Mean nearest-neighbour distance of Pb2TeSe (R-3m) as a function of share of Se replaced by S

At which share of Se replaced by S does the mean nearest-neighbour distance of Pb2TeSe (R-3m) reach 3.10 Å, within 0.01 Å? Calculations with PBEsol in the unnamed plane-wave code are used to find out. The available settings are limited to 0, 25, 50, 75 and 100 %.

First up is 75 %, giving 3.04 Å. Since the result is below the target and one run cannot show the way, the next run is at 100 %. It comes out at 3.03 Å. That step went the wrong way. At 25 %, on the other side, the result is 3.07 Å. Right direction, but still short of the target. The next run is further along, at 0 %, and gives 3.10 Å. That falls within tolerance, which finishes the search in four runs.